The question is at which share of Ti replaced by V the density of TiN (rock salt) reaches 5.50 g/cm³, within 0.04 g/cm³. Calculations with r2SCAN in VASP 6.6.1 answer it. The calculations cover only the settings 0, 25, 50, 75 and 100 %.

At 100 %, the first run gives 6.23 g/cm³. Too high a result at the end of the range leaves only one direction open. The first run gave such a result. The next run therefore uses 50 %. It yields 5.79 g/cm³. A straight line through the last two runs reaches the target at about 17 %. The nearest setting available is 25 %. It gives 5.52 g/cm³. This is within the tolerance. The search ends here.